Finding the biaxial strain in the (0001) plane that gives SrHfO3 (R-3) a chosen static permittivity

This section searches for the biaxial strain in the (0001) plane that gives SrHfO3 (R-3) a static permittivity of 12.8, within 0.1, using r2SCAN in the unnamed plane-wave code. The available settings are -1, 0, +1 and +2 %. Calculations at any other setting cannot be requested.

A first run at 0 % yields 12.5. The value is too low. With only one run we cannot tell the direction, so we try +1 % next and get 12.9. The result is within the tolerance, which ends the search.